Suppose we need the band gap of SiO2 (C2) to be 5.59 eV, to within 0.02 eV. At which biaxial strain in the (001) plane does that happen? Calculations with PBEsol in GPAW can tell us. In this tutorial, the only settings we can run are -1.5, 0, +1.5 and +3 %.

Starting at 0 %, the result is 5.70 eV. That is too high. With only one run, we do not yet know which way to go, so a second run is made at +3 %. It gives 5.55 eV. A straight line through the last two runs reaches the target at about +2.2 %. The nearest available setting is +1.5 %, which gives 5.65 eV. No setting gives a result within the tolerance. The two neighbours +1.5 % and +3 % have results on either side of the target of 5.59 eV, and +3 % is the closer of them with 5.55 eV. A straight line between the two results would meet the target at about +2.4 %.